**Finding the pressure that gives TiPdSi2 (P2_1/m) a chosen density**

The question is which pressure brings the density of TiPdSi2 (P2_1/m) to 5.77 g/cm³ within 0.02 g/cm³. It is answered by runs with optB88-vdW in SIESTA. Results can be obtained at 0, 3, 6 and 9 GPa only.

A first calculation at 0 GPa yields 5.65 g/cm³. So far the value is too low. It is known that pressure raises the density. This points to 6 GPa as the next setting. The result is 5.90 g/cm³. A straight line through the last two runs reaches the target near 2.9 GPa. The nearest available setting is 3 GPa, which gives 5.78 g/cm³. This is within the tolerance. The search ends.